# Step by step: matching a target formation energy among crystals that contain zirconium

We have 10 crystals that contain zirconium, and we want to find one with a formation energy of -2.5809 eV/atom, within 0.1000 eV/atom. The formation energy is calculated with PBE in SIESTA, one candidate at a time.

The table below lists the mean atomic mass of each candidate, which is already known:

```
candidate     structure  mean atomic mass (u)
ZrMoN2            P-3m1                    54
ZrHfSnS6           P3m1                    65
Ba2SrZr3O9         Pmm2                    52
ZrTi2Nb2N5           Cm                    44
Zr2GeO6           P-3m1                    39
ZrHf3N2            Amm2                   109
Zr2SiC             R-3m                    56
LuZrHf2            Pmm2                   156
ZrW2        cubic Laves                   153
Sc2ZrHf5N2         Amm2                   110
```

Earlier calculations on crystals that contain zirconium show a trend that guides our choice: crystals of this kind with a higher mean atomic mass mostly have a higher formation energy.

To begin, we calculate ZrMoN2 and obtain a formation energy of -1.0660 eV/atom.

The result is above the target. Moving to a lower mean atomic mass leads to Zr2GeO6, whose mean atomic mass is 39 u. The calculation gives -2.5749 eV/atom.

This matches the target of -2.5809 eV/atom, so this crystal is the one we were looking for. The search took two runs.